A minimum direct gap of 1.05 eV, within 0.01 eV, was sought for SiGe (P-6m2) by varying the biaxial strain in the (10-10) plane. All runs were performed with HSE06@PBE in GPAW. The crystal structures had previously been relaxed with r2SCAN. Calculations can be performed only at the following settings: -1.5, -1, -0.5 and 0 %.

The calculation at 0 %, the first of the series, gave 1.09 eV. With the first run placed at the end of the range and its value found to be too high, the settings on one side were excluded. The calculation at −1 % followed and gave 0.99 eV. A linear estimate from the last two runs places the target near −0.40 %. The run was made at −0.5 %, the closest setting available, and gave 1.04 eV. The value agrees with the target of 1.05 eV within the tolerance, and the search was therefore stopped after three runs.